I wanted to know at which thickness of a film with (010) faces the density of states near the Fermi level of WP2 (Cmc2_1) would come to 0.83 states/eV per atom, within 0.03 states/eV per atom. This was worked out with PBEsol calculations in VASP 6.6.1. For this question, the available settings were 5.6, 11.1, 16.7 and 22.3 Å, and each run used one of these values.

The first setting tried was 16.7 Å, and the result was 0.32 states/eV per atom. The value was below the target. Since one run could not show the direction, a second run was made at 11.1 Å, which gave 0.38 states/eV per atom. The last step had not gone far enough, although the direction was correct. The next run, at 5.6 Å, gave 0.81 states/eV per atom. This met the target: at 5.6 Å, the value was 0.81 states/eV per atom, after three runs in total.